### Finding the biaxial strain in the (111) plane that gives AlP (zinc blende) a chosen minimum direct gap

Our task is to find the biaxial strain in the (111) plane that brings the minimum direct gap of AlP (zinc blende) to 3.41 eV, within 0.04 eV. Each trial is a calculation with HSE06@PBE, run in GPAW. These results rest on structures relaxed with PBEsol, which is another method than the one used here. Only a fixed set of settings can be run: 0, +1, +2 and +3 %.

The search begins at 0 %, and this run gives 4.15 eV. The first setting tried was the outermost one available. The value it produced was too high. Only one direction is left open. The next run uses +2 % and returns 3.66 eV.

A linear estimate from the last two runs puts the target at about +3.0 %. The closest setting we can use is +3 %, and it gives 3.42 eV. We are now within the tolerance, and the search is complete.